Among 13 crystals of two elements, I looked for one with a minimum direct gap of 0.95 eV, within 0.10 eV. I calculated the minimum direct gap with r2SCAN in the unnamed plane-wave code, one candidate at a time. Before these calculations, the crystal structures were relaxed with rVV10. Here are the candidates with their mean atomic mass, which I had before the search.

```
candidate  structure  mean atomic mass (u)
SnSe            Pnma                  98.8
WTe2        P6_3/mmc                 146.3
GaP         P6_3/mmc                  50.3
SnO             Cmce                  67.4
AlN         P6_3/mmc                  20.5
SnO           P4/nmm                  67.4
Sn2S3           Pnma                  66.7
GeTe        wurtzite                 100.1
BN             P-6m2                  12.4
Sb2Se3          Pnma                  96.1
BN          P6_3/mmc                  12.4
SnO         wurtzite                  67.4
GaN         P6_3/mmc                  41.9
```

For crystals of two elements, the earlier data suggest a pattern: the mean atomic mass and the minimum direct gap mostly move in opposite directions. So when I needed a smaller minimum direct gap, I looked at candidates with a higher mean atomic mass.

For the first candidate, BN (P-6m2), I obtained 5.04 eV.

That is too high, so I moved to a crystal with a higher mean atomic mass: GeTe, at 100.1 u. It gave 1.35 eV.

To bring the value down, I turned to a crystal with a higher mean atomic mass. That was WTe2, at 146.3 u, which gave 1.00 eV.

That matches the target of 0.95 eV within the tolerance, which makes this crystal the one sought. The search took three runs.